# Searching crystals of three elements for a target minimum direct gap

Calculations with r2SCAN in VASP, made for one candidate at a time, are to find which of 8 crystals of three elements has a minimum direct gap of 1.87 eV, within 0.06 eV. All structures used here had first been relaxed with PBE+D3(BJ). Below, each candidate is listed with its mean atomic mass, which is already known.

```
candidate	structure	mean atomic mass (u)
WSeS	R3m	98
ZrPtSe4	P2/c	100
Sn3Se2S4	P-3m1	71
Hf3TiS8	P-3m1	70
AlB3As4	Imm2	45
AlPS4	P-42c	31
Sb4Se3S3	P2/m	82
ZrHfSe4	C2/m	98
```

Among crystals of three elements, a higher mean atomic mass has mostly gone together with a smaller minimum direct gap in earlier results, and the choice of candidates follows this trend. The first candidate is AlPS4, whose minimum direct gap comes out as 3.19 eV. Since the value is too high, Hf3TiS8 is chosen next for its higher mean atomic mass of 70 u. It yields 0.74 eV. A straight line through the last two results suggests a mean atomic mass near 52 u. AlB3As4, at 45 u, is the nearest remaining candidate and yields 0.98 eV. Across three runs, the search narrowed the mean atomic mass of the wanted crystal to the interval from 31 u to 45 u, as the results and the guiding rule require. The candidate list holds no untried crystal in that interval, and the search ends without a result. The closest value obtained was that of AlB3As4, 0.98 eV.